I am looking for the strain along [001] under uniaxial stress at which the density of W3MoO12 (Pmm2) comes to 6.189 g/cm³ (within 0.010 g/cm³), using PBEsol in VASP. My runs are restricted to -3, -1.5, 0, +1.5 and +3 %.

My first calculation was at 0 %. The result is 6.253 g/cm³.

The value so far was too high. Since stretching a crystal usually lowers its density, I moved to +3 %, on the side this points to, and obtained 6.128 g/cm³.

From a straight line through the two most recent points, the target should be near +1.5 %. Running at +1.5 %, the closest available setting, gives 6.191 g/cm³.

Since this is within the tolerance, no further runs were needed.